Adjustment of biaxial strain in the (001) plane to set the volume per atom of TiNb3O8 (Immm)

This section finds, by PBEsol calculations in VASP, the biaxial strain in the (001) plane at which the volume per atom of TiNb3O8 (Immm) comes within 0.04 Å³ of 11.10 Å³. Calculations are available only at -3, -2, -1 and 0 %.

Run 1: 0 %, result 11.35 Å³.

It is known that stretching a crystal usually gives it more volume. As the value so far is too high, the search continued with -2 %. The result was 11.00 Å³.

A straight line through the last two results puts the target near -1.4 %. At -1 %, the nearest setting available, the value is 11.18 Å³.

No setting meets the tolerance. The neighbouring settings -2 % and -1 % bracket the target 11.10 Å³, but neither result is close enough. The closest is -1 %, with 11.18 Å³. Linear interpolation between the two results reaches the target at about -1.4 %.

Below, each run described above appears in the order it was made.

```
strain (%)  volume per atom (Å³)
0                          11.35
-2                         11.00
-1                         11.18
```